Pressure needed for a given volume per atom of GaRu (CsCl type)

Which pressure gives GaRu (CsCl type) a volume per atom of 13.838 Å³, within 0.020 Å³? Runs with PBE in CP2K are used to find it. Runs are available only at 0, 1.5, 3, 4.5 and 6 GPa.

At 0 GPa, the first run gives 14.035 Å³. The last result was too high. The next setting was chosen on the side indicated by a known effect. That effect is that pressure lowers the volume per atom. With 1.5 GPa, the value is 13.934 Å³.

A straight line through the last two results meets the target near 2.9 GPa. The run at 3 GPa gives 13.835 Å³. This is within the tolerance of the target, so the search stops.